The question addressed here is the biaxial strain in its plane needed for the electron affinity of PtSe2 (single layer) to reach 4.299 eV within 0.005 eV. It is answered by PBEsol+SOC calculations run in VASP. Calculations are available only at -0.75, 0, +0.75 and +1.5 %.

The search starts at 0 %, where the result is 4.336 eV.

This is too high, and a single run does not show which direction lowers it, so a second run is made at -0.75 %. It gives 4.301 eV. The result is close enough to 4.299 eV to lie within the tolerance, so the search stops here.